Question: at which pressure does the lattice parameter a of NiAsSe (P2_13) reach 5.7224 Å, within 0.0100 Å? Calculations with rSCAN in VASP are used to answer it. Only the following settings can be checked: 0, 4, 8 and 16 GPa.

At 0 GPa, the starting point, the result is 5.8395 Å. Current result: too high. It is known that pressure usually shortens the lattice parameters. That points to 4 GPa, which gives 5.7727 Å. From the last two points, a linear estimate places the target at about 7.0 GPa. The run at 8 GPa, the closest setting, returns 5.7167 Å. That is within tolerance of the target, so the search stops here.

Below is the complete list of runs, kept in the order they were performed.

\begin{tabular}{lr}
\hline
pressure (GPa) & a (Å) \\
\hline
0 & 5.8395 \\
4 & 5.7727 \\
8 & 5.7167 \\
\hline
\end{tabular}